Finding the strain along [1-100] under uniaxial stress that gives NbVN2 (P3m1) the desired volume per atom

The aim here is to find the strain along [1-100] under uniaxial stress at which the volume per atom of NbVN2 (P3m1) reaches 12.006 Å³ within 0.006 Å³, using PBE calculations in VASP 6.6.1. Runs are available at -1, 0, +1 and +2 % and at no other settings, which means the setting in question can only be one of these.

Starting at -1 %, the calculation gives 11.930 Å³. It is known that stretching a crystal usually gives it more volume. With the current value too low, this pointed the search toward +1 %, and the run there gave 11.987 Å³.

A straight line through the last two runs reaches the target at about +1.7 %, so the nearest available setting, +2 %, is taken next and gives 12.019 Å³. Here the search stops short of success: the target 12.006 Å³ lies between the results for +1 % and +2 %, with no setting in between, and neither result is within the tolerance. The closer one is +2 %, at 12.019 Å³, and linear interpolation suggests about +1.6 %.